The aim of this series of runs is to find the strain along [0001] under uniaxial stress at which the mean nearest-neighbour distance of In6SbAs3P2 (P31m) reaches 2.5698 Å, within 0.0008 Å. Each run is a PET-OMAD-S+D3(BJ) calculation in UPET 0.3.1. Calculations in this data set can be run only at -3, -2, -1 and 0 %, and no intermediate settings are available.

Starting at 0 %, the value obtained is 2.5746 Å. The value so far was too high, and since stretching a crystal usually moves its atoms apart, the search moved to −1 %, which gave 2.5700 Å. That result lies close enough to the target of 2.5698 Å, and no further runs were needed.